The question here is at which pressure the lattice parameter a of LiF (rock salt) reaches 3.9445 Å, within 0.0050 Å, and we answer it with PBEsol calculations in ABINIT. Now, runs can be done at 0, 1.5, 3, 4.5 and 6 GPa, but not at any other setting.

The first run is at 0 GPa, and it comes out at 4.0139 Å.

The value so far is too high, and since pressure usually shortens the lattice parameters, the next setting to try is 1.5 GPa, which gives 3.9884 Å.

From the last two runs, a straight line suggests about 4.1 GPa. So 4.5 GPa is next, being the nearest we have, and it comes out at 3.9421 Å.

So we have hit the target of 3.9445 Å within the tolerance, and it took three runs in total.